At which pressure does the lattice parameter a of MgZnO2 (P3m1) come to 3.2172 Å, within 0.0040 Å? I tried to answer this with PBE calculations in the unnamed plane-wave code. The settings available to me were limited to 0, 5, 10 and 15 GPa.

The first calculation, at 0 GPa, comes out at 3.2984 Å. So far the value was too high. It is well established that pressure usually shortens the lattice parameters, so the next setting to try was 10 GPa, and it gave 3.2347 Å. Drawing a straight line through the last two results, I expect the target near 12.7 GPa. I ran the closest available setting, 15 GPa, and got 3.2169 Å. Since this is within the tolerance, there was no need for another run.